**Films with (0001) faces: selection by minimum direct gap**

Which of 10 films with (0001) faces has a minimum direct gap of 1.853 eV, within 0.090 eV? The minimum direct gap is calculated with LDA in SIESTA 5.4.2, one candidate at a time.

The table below lists the mean nearest-neighbour distance for each candidate, taken from earlier calculations.

```
candidate,crystal structure,film,mean nearest-neighbour distance (Å)
Rh2O3(0001),R-3c,9.3 Å,1.95
Ge5S4O6(0001),–,"10 Å, S at the surface",1.89
Na3Bi(0001),P6_3/mmc,9.6 Å,3.08
MgO(0001),–,"11 Å, Mg at the surface",2.03
Mg3Zn2O5(0001),–,"11 Å, Zn at the surface",2.03
In2O3(0001),R-3c,12.1 Å,2.08
GeO2(0001),P3_121,7.5 Å,1.77
Si3N4(0001),P6_3/m,7.3 Å,1.68
Na3P(0001),P6_3/mmc,17.5 Å,2.83
Sb(0001),R-3m,3.7 Å,2.93
```

Previous calculations on films with (0001) faces show a tendency for the minimum direct gap to be smaller when the mean nearest-neighbour distance is larger, and this informs the selection.

For the first candidate, Na3Bi(0001), the minimum direct gap is found to be 0.229 eV.

The result falls short of the target, so the search turns to a smaller mean nearest-neighbour distance. With In2O3(0001), whose mean nearest-neighbour distance is 2.08 Å, the value is 1.335 eV.

This is too low, so a crystal with a smaller mean nearest-neighbour distance is taken next: Ge5S4O6(0001), whose mean nearest-neighbour distance is 1.89 Å. It gives 1.773 eV.

This crystal is the one sought, and the search ends here.